**Setting the biaxial strain in the (001) plane to reach a target volume per atom in CdSe (zinc blende)**

This section finds the biaxial strain in the (001) plane that gives CdSe (zinc blende) a volume per atom of 28.90 Å³, within 0.01 Å³. All runs used vdW-DF-cx as implemented in SIESTA 5.4.2. Only 0, +0.8, +1.6 and +2.4 % are available as settings for the runs.

The run at 0 % gives 28.80 Å³. It is known that stretching a crystal usually gives it more volume. The result so far was too low, so the next setting was +0.8 %. This gave 28.90 Å³. The target was 28.90 Å³, and this result is within the tolerance. The search ended after two runs.